For La2GeI2 (C2/m), the share of La replaced by Y was sought at which the Poisson's ratio equalled 0.254 to within 0.001. All runs used PBE+D3(BJ) in the unnamed plane-wave code. Runs were possible only at 0, 25, 50, 75 and 100 %.

Run one was done at 100 % and gave 0.239. Since the first run was already at the limit of the range and gave too low a value, the remaining settings all lay in one direction. 75 % was selected next. Result: 0.247. A straight line through the last two runs reached the target at about 53 %. The nearest available setting was 50 %, which gave 0.254. That value lay within the tolerance, and the search was closed.